## Sn (diamond): choosing the biaxial strain in the (001) plane to obtain a given mean nearest-neighbour distance

We seek the biaxial strain in the (001) plane at which Sn (diamond) attains a mean nearest-neighbour distance of 2.88 Å, within 0.01 Å, using PBE calculations in ABINIT. Calculations are, however, available only at 0, +1.5, +3 and +4.5 %, so the answer must be drawn from these settings alone.

We begin at +4.5 %, which gives 2.93 Å.
It is known that stretching a crystal usually moves its atoms apart. As the result obtained so far is too high, the search moves accordingly to +3 %, where the value is 2.91 Å.
Since the previous step fell short, the setting is advanced to 0 %, where the result is 2.88 Å.
The target of 2.88 Å is thereby met to within the tolerance, and the search stops here.